The density of BaSnO3 (cubic perovskite) should come to 7.50 g/cm³, within 0.01 g/cm³. The biaxial strain in the (111) plane that achieves this is sought with PBEsol in the unnamed code. Runs are possible only at -3, -2, -1 and 0 %.

A first calculation at -1 % returns 7.31 g/cm³. So far the result is too low, and stretching a crystal usually lowers its density. That points to -3 %, which gives 7.50 g/cm³. This lies within the tolerance. Done in two runs.